**Which value of the biaxial strain in the (0001) plane gives WMoTe3Se (P3m1) the wanted minimum direct gap**

The aim was a minimum direct gap of 1.80 eV for WMoTe3Se (P3m1), within 0.02 eV, by varying the biaxial strain in the (0001) plane. Calculations used PBE0@PBE in GPAW. All structures were first relaxed with rev-vdW-DF2. Only -1.2, 0, +1.2 and +2.4 % are available as settings for the runs.

The first run, at 0 %, gives 1.91 eV.

This is too high. To find the direction, we made a second run at +2.4 %, which gives 1.68 eV.

A straight line through the last two runs points to about +1.1 %. The run at +1.2 %, the nearest setting, gives 1.79 eV.

This lies within the tolerance, which ends the search after three runs.